The question addressed was at which share of In replaced by Ga the lattice parameter c of ScIn3O6 (R3) attains 14.521 Å, within 0.070 Å. It was answered by SevenNet-0 calculations performed with SevenNet. Runs are available at 0, 33.3, 66.7 and 100 % only.

The first run, at 33.3 %, gave 14.363 Å. With the value below the target and only one run available, a second point was required. At 0 %, 14.709 Å was obtained. The search is ended without a suitable setting. For the neighbouring settings 0 % and 33.3 %, results on either side of 14.521 Å were obtained, and neither lies within the tolerance. The nearest result, 14.363 Å, was given by 33.3 %. Linear interpolation between the two places the target at about 18 %.